## Picking out a crystal with the right band gap from crystals of space group Cm

The task is to pick, from 13 crystals of space group Cm, a crystal whose band gap is 3.020 eV, give or take 0.100 eV. Each candidate is calculated in turn with revPBE, using GPAW. The atomic positions and cell shapes come from an earlier relaxation with PBEsol. For each candidate, the mean atomic mass is already available. The table below lists it.

```
candidate    mean atomic mass (u)
WMoSi3Ge                    72.78
GaAlSb2                     85.06
Ga5BP6                      45.44
ZnCoO2                      39.08
Ta2As3P                    102.94
LiTaNbAgTe6                115.43
HfTi3O8                     37.51
La2Ga3In9                  108.60
Ga5AsP4                     54.74
ScAl2GaO6                   26.46
YAlGaN3                     37.94
AlGa2InAs4                  72.62
ZrTi3S7O                    39.60
```

Earlier results for crystals of space group Cm show that those with a higher mean atomic mass mostly have a smaller band gap. We can use this to guide our choice among the candidates.

We begin the search with YAlGaN3. The result is 2.474 eV.

Too low, so next comes ScAl2GaO6 with a lower mean atomic mass of 26.46 u, giving 3.888 eV.

If we draw a straight line through the last two results, it reaches the target at a mean atomic mass of roughly 33.51 u. The closest remaining candidate is HfTi3O8 (37.51 u), which gives 2.972 eV.

This lies close enough to 3.020 eV, so the search ends with this crystal after three runs.